Finding the biaxial strain in the (0001) plane at which RhRu9 (P-6m2) reaches a target density of states near the Fermi level

We look for the biaxial strain in the (0001) plane at which RhRu9 (P-6m2) has a density of states near the Fermi level of 0.87 states/eV per atom. A difference of 0.01 states/eV per atom is allowed. The runs use r2SCAN in VASP 6.6.1. The available settings are -2.4, -1.2, 0, +1.2 and +2.4 %. Runs at any other setting are not possible.

At 0 %, the first run gives 0.83 states/eV per atom.

The value is too low. We do not yet know the direction, so a second run is made at +2.4 %. The result is 0.88 states/eV per atom. This is close enough to 0.87 states/eV per atom. The search ends after two runs.